The question is which strain along [0001] under uniaxial stress brings the transverse strain of Hf2Ti2C3N (R-3m) to 0.61 % within 0.06 %. It is answered by runs with PBE in VASP. Runs are possible only at -3, -1.5, +1.5 and +3 %.

A first calculation at +3 % yields −0.53 %.

So far the value is too low. It is known that a crystal that is stretched in one direction usually shrinks across it. This points to +1.5 % as the next setting. The result is −0.28 %.

A straight line through the last two runs reaches the target near −3.8 %. The nearest available setting is −3 %, which gives 0.63 %.

This meets the target of 0.61 %. The search took three runs.

The following table gives all runs in sequence.

| strain (%) | transverse strain (%) |
|---|---|
| 3 | −0.53 |
| 1.5 | −0.28 |
| −3 | 0.63 |